**The mean nearest-neighbour distance of Si2GeN4 (R3m) as a function of biaxial strain in the (11-20) plane**

For Si2GeN4 (R3m), we need the biaxial strain in the (11-20) plane at which its mean nearest-neighbour distance comes to 1.8468 Å within 0.0020 Å. We find it with LDA runs in VASP 6.6.1. Any run has to use one of 0, +1.2, +2.4 and +3.6 %.

Starting at 0 %, the calculation yields 1.8359 Å.
The value so far is too low. Since stretching a crystal usually moves its atoms apart, the next run uses +1.2 %, which gives 1.8472 Å.
This lies within the tolerance of the target, so the search ends after two runs.
Exactly 1.8468 Å should lie near +1.16 %, by interpolation between the runs.